Using SevenNet-l3i5 in SevenNet, we look for the share of Zr replaced by W at which the distance to the site's neighbours of ZrSi (Pnma) equals 2.6530 Å to within 0.0070 Å. Keep in mind that calculations can be run only at 0, 6.25, 12.5 and 25 %, so the answer has to be one of these settings.

The first run, at 6.25 %, gives 2.7019 Å. Too high so far. We need a second point to see the trend, and a run at 0 % gives 2.7999 Å. That took us further from the target, so the next run is at 12.5 % instead, giving 2.6975 Å. The result moved toward the target without reaching it. Going further, to 25 %, gives 2.6576 Å. With this result inside the tolerance, the search is complete. It took four runs in total.